Search over pressure for a target minimum optical phonon frequency of LaLuO3 (P3m1)

Calculations with PBEsol in VASP 6.6.1 were used to find the pressure giving LaLuO3 (P3m1) a minimum optical phonon frequency of 106.7 cm⁻¹, within 0.7 cm⁻¹. No runs were possible between or beyond the listed settings, which were 0, 3, 6 and 12 GPa.

A first run at 12 GPa gave 113.5 cm⁻¹. With the first run already at the end of the available settings and its result too high, only one side was left to search. The run at 3 GPa followed and gave 103.3 cm⁻¹. A straight line through the last two runs reached the target at about 6.0 GPa. The nearest setting available, 6 GPa, gave 107.0 cm⁻¹. That met the target of 106.7 cm⁻¹ within the tolerance, so the search stopped.